Which of 12 crystals that contain carbon has a Young's modulus of 416.58 GPa, within 10.00 GPa? We calculate the Young's modulus one candidate at a time with PET-MAD-S 1.6 in UPET 0.3.1.

Previous calculations provide the following values of volume per atom for the candidates:

| candidate | structure | volume per atom (Å³) |
|---|---|---|
| Ti3CN2 | Cmmm | 9.772 |
| Hf4BC3 | Pm-3m | 12.833 |
| Zr2TaSi3C6 | P3m1 | 12.949 |
| Nb4CN2 | I-4m2 | 12.253 |
| TiTaCN | Cm | 10.431 |
| Hf3Nb2C5 | I4/mmm | 11.891 |
| Ge2Pb5C3 | P3m1 | 23.869 |
| Si4Ge4SnC | Cm | 19.778 |
| Si5Ge2C5 | Pmm2 | 12.222 |
| HfTa3C4 | P-43m | 14.398 |
| NbVCO | P3m1 | 10.082 |
| WMoC | P3m1 | 12.476 |

Earlier results for crystals that contain carbon show that a larger volume per atom mostly goes with a lower Young's modulus, which guides the choice of candidates. The first candidate is Zr2TaSi3C6, with a Young's modulus of 190.89 GPa. To raise the result, the search moves to a smaller volume per atom with Ti3CN2 (9.772 Å³), which gives 412.39 GPa. No further candidates need to be examined, since this crystal meets the tolerance.